The lattice parameter a of InO (I4/mmm) as a function of the share of In replaced by Pb

We look for the share of In replaced by Pb that brings the lattice parameter a of InO (I4/mmm) to 3.922 Å, with a tolerance of 0.004 Å. The calculations use PBEsol as implemented in the unnamed plane-wave code. Runs can be carried out at 0, 5.56, 10 and 25 % but not in between or beyond these settings.

The search begins at 5.56 %, with a result of 3.934 Å.

Since the result is too high and the direction is not yet known, a second run at 0 % is needed. It yields 3.912 Å.

Settings 0 % and 5.56 % are neighbours, and the target of 3.922 Å lies between their results. Both are outside the tolerance, so the search ends here without success. Of the two, 0 % is closer, at 3.912 Å. Joining the two results with a straight line suggests the target would be reached at about 2.5 %.